### Finding the thickness of a film with (0001) faces at which MgSiO3 (R-3) reaches a target electron affinity

The question: at which thickness of a film with (0001) faces does the electron affinity of MgSiO3 (R-3) reach 1.158 eV, within 0.010 eV? We answer it with PBE calculations in Quantum ESPRESSO 7.5. The available settings are 4.6, 9.1, 13.7 and 18.3 Å. No other values can be run.

Starting at 18.3 Å gives 1.126 eV.
As the first run was made at an end of the range and fell short, there is just one direction left to explore. Trying 13.7 Å gives 1.132 eV.
The value moved the right way. It is still short of the target. At 9.1 Å, further on, it is 1.164 eV.
This meets the target of 1.158 eV. The search took three runs.